This section identifies which of 16 crystals of three elements has a minimum direct gap of 4.91 eV, within 0.20 eV. We calculated candidates one by one with GLLB-SC in GPAW 26.7.0. We took the structures from earlier relaxations with r2SCAN+rVV10. The table gives the mean atomic mass, known beforehand for all candidates.

| candidate | mean atomic mass (u) |
|---|---|
| PbIF (P4/nmm) | 117.70 |
| Ga2SeS (P-6m2) | 62.62 |
| Ge2TeSe (Pmc2_1) | 87.96 |
| MgSnS2 (P4/nmm) | 51.78 |
| Ge7SnSe8 (Cm) | 78.68 |
| Mo4TeS7 (R3m) | 61.32 |
| Ge4Se3S (Pm) | 69.94 |
| GaBN2 (P-62m) | 27.14 |
| IrTe6I3 (R-3c) | 133.85 |
| AlB2N3 (Cm) | 15.10 |
| WMo3Se8 (Pmm2) | 91.95 |
| Hg2MoO4 (C2/c) | 80.16 |
| SnICl (Pnma) | 93.69 |
| GaBN2 (Aem2) | 27.14 |
| Ge4Te3S (Pm) | 88.17 |
| Pb2TeSe (Pmn2_1) | 155.24 |

Earlier results for crystals of three elements show that those with a higher mean atomic mass mostly have a smaller minimum direct gap. We used this to guide the choice.

For PbIF, the first candidate, the minimum direct gap is 3.37 eV. To raise the result, we chose Ge7SnSe8, whose mean atomic mass is lower (78.68 u). This gives 1.49 eV. The result for Ge7SnSe8 moved away from the target, against the rule of thumb. The mean atomic mass is not all that counts. To raise the result, we chose AlB2N3, whose mean atomic mass is lower (15.10 u). This gives 5.12 eV. The result exceeds the target. GaBN2 (Aem2), with its higher mean atomic mass of 27.14 u, gives 5.03 eV. This crystal meets the target of 4.91 eV, and the search ends.